## Density as a selection criterion for crystals that contain niobium

Among 12 crystals that contain niobium, which one has a density of 8.877 g/cm³, to within 0.200 g/cm³? Candidates are calculated one after the other with PBEsol in VASP 6.6.1.

The table below gives the known mean atomic mass of every candidate.

```
candidate   structure  mean atomic mass (u)
Ta3Nb3GaPt        R-3                   136
Ta2NbB6          R-3m                    58
NbVRu2O8           Pm                    39
YNbGe2O8          I-4                    38
TaNbAl2S8          C2                    49
ZrTi2NbSi8       Pmm2                    42
NbVN2            Imm2                    43
NbInO4          I-4m2                    45
Nb4TlO5F       P4/mmm                    61
TiTaNb2O8          Pm                    45
Sc2TaNbO8          P2                    41
NbPbC2          P-3m1                    81
```

Earlier results for crystals that contain niobium show that those with a higher mean atomic mass mostly have a higher density. This relation is used to guide the choice of candidates. The first calculation is carried out for Nb4TlO5F and yields a density of 7.721 g/cm³. Being below the target, this result points to a crystal with a higher mean atomic mass. NbPbC2, whose mean atomic mass is 81 u, gives 8.188 g/cm³. This is too low, so a crystal with a higher mean atomic mass is chosen next: Ta3Nb3GaPt, with a mean atomic mass of 136 u. It gives 13.372 g/cm³. The search ends without a match. Based on the results so far and the rule that guided the search, the wanted crystal should have a mean atomic mass between 81 u and 136 u, but none of the remaining candidates falls in that interval. After three runs, the closest result was that of NbPbC2, at 8.188 g/cm³.